There are 14 films that contain aluminium to choose from, and the aim is an electron affinity of 4.275 eV, within 0.090 eV. Each candidate's electron affinity is computed separately at the PBEsol level in GPAW. From earlier work, the band gap is available for each of the candidates, and is collected in the following table.

```
candidate           crystal structure                    film  band gap (eV)
Al2GaAs3(100)                    Imm2                  12.1 Å            0.9
AlInO3(010)                        Cc                  12.1 Å            2.1
Al3AsP2(100)                     Imm2                   3.9 Å            2.1
AlBAsN(11-20)                     R3m                   8.1 Å            0.6
Al2Ga2InAs5(11-20)                R3m                   8.1 Å            1.0
AlInAs2(11-20)                    R3m                   8.3 Å            1.1
AlInSbAs(11-20)                  P3m1                   8.7 Å            1.2
AlInP2(110)                     I-42d                   8.0 Å            1.4
AlCdAsSe(11-20)                   R3m                   6.2 Å            1.1
Al2BAs2P(010)                       –  11 Å, P at the surface            0.6
ScAlN2(11-20)                    R-3m                   6.1 Å            1.2
AlGa2As2P(11-20)                 P3m1                   6.0 Å            0.3
AlCoO3(11-20)                     R-3                   9.6 Å            0.2
ScAl3N4(010)                       Cm                   6.4 Å            2.6
```

In earlier results for films that contain aluminium, the band gaps and electron affinities have mostly moved in opposite directions, a larger band gap usually meaning a smaller electron affinity. The selection follows this pattern.

For ScAlN2(11-20), the first crystal calculated, the electron affinity is 2.654 eV. The value lies below the target, and AlCoO3(11-20), whose band gap of 0.2 eV is smaller, is tried next. The result is 5.696 eV. The next candidate, AlInAs2(11-20), has a larger band gap, namely 1.1 eV, since the last result was too high. Its value is 4.073 eV. Joining the last two results by a straight line suggests a band gap near 1.0 eV. Among those left, Al2Ga2InAs5(11-20) (1.0 eV) is the nearest and gives 4.136 eV. The next candidate, Al2GaAs3(100), has a smaller band gap, namely 0.9 eV, since the last result was too low. Its value is 4.306 eV. This is the crystal that was looked for, and no further candidates need be examined.